Search over biaxial strain in the (0001) plane for the band gap of InAlN2 (P3m1)

InAlN2 (P3m1): vary biaxial strain in the (0001) plane until the band gap is 2.065 eV (tolerance 0.004 eV). Calculated with G0W0@PBE using VASP. Relaxation was done separately, with LDA. Runs are available only at -1.5, -0.75, 0, +0.75 and +1.5 %.

Run 1, at 0 %: 2.036 eV. To see which way to go from a value that is too low, run at +0.75 %. It gives 2.057 eV. Still short of the target. Further on at +1.5 % gives 2.068 eV. +1.5 % gives 2.068 eV, which meets the target of 2.065 eV. Three runs in total.